# Matching a required cohesive energy within a set of crystals that contain arsenic

The aim is to find, among 10 crystals that contain arsenic, one with a cohesive energy of 3.72 eV/atom to within 0.08 eV/atom. I compute the cohesive energy for one candidate at a time using RPA@HF in VASP 6.6.1. All structures were relaxed with r2SCAN prior to the calculations reported here.

Each candidate's mean atomic mass is known in advance, as listed in the following table.

| candidate | mean atomic mass (u) |
|---|---|
| B4AsP3 (Cm) | 26 |
| GaAs (wurtzite) | 72 |
| SrBiAsO6 (P312) | 52 |
| GaAs (zinc blende) | 72 |
| MgAs2O6 (C2/m) | 30 |
| MgInAsSe (R3m) | 73 |
| Al6AsN5 (P31m) | 26 |
| Al2In2As3P (Amm2) | 67 |
| AgAsN2 (I-42d) | 53 |
| Cs2Ca2AsP (P4mm) | 75 |

Earlier results for crystals that contain arsenic show that those with a higher mean atomic mass mostly have a lower cohesive energy. I use this trend to guide the choice of the next candidate.

A first calculation for AgAsN2 yields 2.83 eV/atom. Since the value is too low, the next candidate should have a lower mean atomic mass. I take MgAs2O6 (30 u), which yields 3.84 eV/atom. The result exceeds the target. I therefore choose SrBiAsO6, whose mean atomic mass is higher at 52 u, and obtain 3.77 eV/atom. The value agrees with 3.72 eV/atom within the tolerance, so this crystal is the answer to the search.